Search over biaxial strain in the (0001) plane for the band gap of Cs2O (R-3m)

Looking for the biaxial strain in the (0001) plane that gives Cs2O (R-3m) a band gap of 0.67 eV (within 0.01 eV). Using PBE in Elk. Settings are limited to -3, -2, -1 and 0 %. Other values cannot be run.

First run at 0 %: 0.55 eV. Too low at the first run, which sat at the edge of the settings. So we can only go one way. The next run uses -1 %. Result: 0.58 eV. Right direction, not far enough. Next: -3 %. It gives 0.66 eV. The result is within the tolerance. The search is finished after three runs.

Run list, oldest first:

| strain (%) | band gap (eV) |
|---|---|
| 0 | 0.55 |
| -1 | 0.58 |
| -3 | 0.66 |